## Searching among crystals of space group R-3m for a given density

We look among 13 crystals of space group R-3m for one with a density of 8.97 g/cm³, within 0.30 g/cm³. The candidates are calculated one after the other with MACE-MPA-0, using MACE. The candidates, with their known mean atomic mass, are listed in the following table.

| candidate | mean atomic mass (u) |
|---|---|
| LiIn | 61 |
| LiCuO2 | 26 |
| GdMg2Ni9 | 61 |
| HfSn | 149 |
| In4AsP3 | 78 |
| CoIr | 126 |
| InAuO2 | 86 |
| Na2Li4InSb | 39 |
| Hf4C3N | 96 |
| BaAu4P2 | 141 |
| CoIrSi4 | 61 |
| InAg2 | 110 |
| Hf8B3NO4 | 96 |

The choice is guided by earlier results for crystals of space group R-3m, in which those with a higher mean atomic mass mostly have a higher density as well. The search begins with CoIrSi4, for which the calculation gives 7.05 g/cm³. The result is below the target. We therefore move to a higher mean atomic mass and take In4AsP3 (78 u), which gives 6.01 g/cm³. The result for In4AsP3 runs against the expected tendency and moves away from the target. Other things besides mean atomic mass must play a part, so the search continues. Since the value falls short of the target, the next candidate should have a higher mean atomic mass. This is InAg2, at 110 u, which yields 9.07 g/cm³. The result fits the target, so this is the crystal in question. In all, three runs were made.